## Search for the biaxial strain in the (11-20) plane that gives Si2GeC (P3m1) a target mean nearest-neighbour distance

Target: a mean nearest-neighbour distance of 2.0673 Å for Si2GeC (P3m1), within 0.0010 Å, reached by adjusting the biaxial strain in the (11-20) plane. Each run is a PBE calculation in VASP 6.6.1. Calculations are possible at -0.8, 0, +0.8 and +1.6 % and at no other setting.

First, +0.8 % is tried, giving 2.0724 Å. The value so far is too high. Since stretching a crystal usually moves its atoms apart, -0.8 % was run next. It gave 2.0579 Å.

A straight line through the last two runs reaches the target at about +0.24 %. The nearest available setting, 0 %, gives 2.0677 Å. This result lies within the tolerance, so no further runs are needed. Total: three runs.